Which of 11 crystals of space group P-3m1 has a Debye temperature of 641.24 K, within 10.00 K? The Debye temperature is calculated with PET-OMAD-S in UPET 0.3.1, one candidate at a time. The volume per atom of each candidate is known from earlier calculations. The values are listed below.

```
candidate  volume per atom (Å³)
Si3Ge                     20.59
Lu2ScZn9                  17.14
ScNbTe2                   22.28
Al3NiRu2                  12.62
NbGaTe2                   24.23
ZnSn2Se3                  23.36
Lu2MgC2                   14.70
RhRu                      13.38
Mg3Bi2                    27.56
Cd2SnS3                   20.95
Zr2RuN3                   10.87
```

For crystals of space group P-3m1, a larger volume per atom mostly goes with a lower Debye temperature. The search uses this trend to pick candidates.

For Si3Ge, the first candidate, the Debye temperature is 470.00 K. The result is too low. We turn to a smaller volume per atom and choose RhRu (13.38 Å³). It yields 497.83 K. Too low. The next candidate should have a smaller volume per atom. Zr2RuN3, at 10.87 Å³, gives 638.88 K. Zr2RuN3 gives 638.88 K, which meets the target of 641.24 K.